The aim is to determine the pressure for which Si2Ge2Sn (R3m) attains a mean nearest-neighbour distance of 2.402 Å, within a tolerance of 0.002 Å. The calculations are carried out in the unnamed code with r2SCAN. Calculations are available only at the following settings: 0, 1, 2 and 4 GPa.

The initial setting is 0 GPa, and the corresponding result is 2.441 Å.

So far the result is too high. It is known that pressure usually brings the atoms closer together. The search therefore moves to 2 GPa, which yields 2.421 Å.

A linear estimate based on the last two results places the target near 3.9 GPa. The closest setting that can be used is 4 GPa, and it yields 2.403 Å.

This lies within the tolerance around the target of 2.402 Å, and the search ends after three runs.

The following table records every run discussed here, in the sequence of execution.

| pressure (GPa) | mean nearest-neighbour distance (Å) |
|---|---|
| 0 | 2.441 |
| 2 | 2.421 |
| 4 | 2.403 |